The question is which of 11 crystals of space group R32 that contain nitrogen reaches a formation energy of -1.16 eV/atom, with a tolerance of 0.03 eV/atom. Candidates are calculated individually with MACE-MPA-0 in MACE 0.3.16.

The table lists the volume per atom of each candidate, taken from earlier calculations.

| candidate | volume per atom (Å³) |
|---|---|
| Zr3Hf3C2N2 | 14.650 |
| Ta3CN2 | 11.157 |
| Hf3CN | 14.367 |
| Ta2WN3 | 10.493 |
| TaNb2N3 | 10.930 |
| TaW2N3 | 10.153 |
| Sc5BN6 | 12.633 |
| CrMo2N3 | 9.420 |
| Ta3C2N | 11.426 |
| W2MoN3 | 9.847 |
| TaMo2N3 | 10.272 |

The candidates are crystals of space group R32 that contain nitrogen. For such crystals of space group R32 that contain nitrogen, earlier results link a larger volume per atom with a lower formation energy in most cases. The choice relies on this link. The first candidate is Ta3CN2, with a formation energy of -0.78 eV/atom. The value exceeds the target, so the search moves to a larger volume per atom. Hf3CN, at 14.367 Å³, gives -1.16 eV/atom. This crystal meets the target, which ends the search.